**Adjusting biaxial strain in the (110) plane to reach a target volume per atom in InAgS2 (I-42d)**

This search looks for the biaxial strain in the (110) plane that brings the volume per atom of InAgS2 (I-42d) to 25.029 Å³ within 0.040 Å³. All runs use SevenNet-l3i5 in SevenNet 0.13.0. Runs are possible only at the following settings: -3, -2, -1 and 0 %.

The search begins at -2 %, which gives 24.794 Å³. The value so far is too low. Because stretching a crystal usually gives it more volume, the next run uses -1 %, which gives 25.041 Å³. This meets the target: at -1 % the value is 25.041 Å³, after two runs. Exactly 25.029 Å³ would correspond to about -1.05 %, interpolated between the runs.